### Finding the pressure that gives Zr (hcp) the wanted Drude plasma energy

This search concerns Zr (hcp). We want the pressure at which its Drude plasma energy is 4.286 eV, within 0.030 eV. All runs use PBEsol in Quantum ESPRESSO. Only the settings 0, 2, 4 and 8 GPa can be used for the runs.

We start at 0 GPa. The result is 4.162 eV.

The first run used the setting at one end of the range, and its value is too low. Only settings on one side are left. The next run uses 4 GPa. It gives 4.387 eV.

We draw a straight line through the last two results. It meets the target at about 2.2 GPa. We run at 2 GPa, the closest setting we have, and get 4.274 eV.

That meets the target of 4.286 eV. No more runs are needed.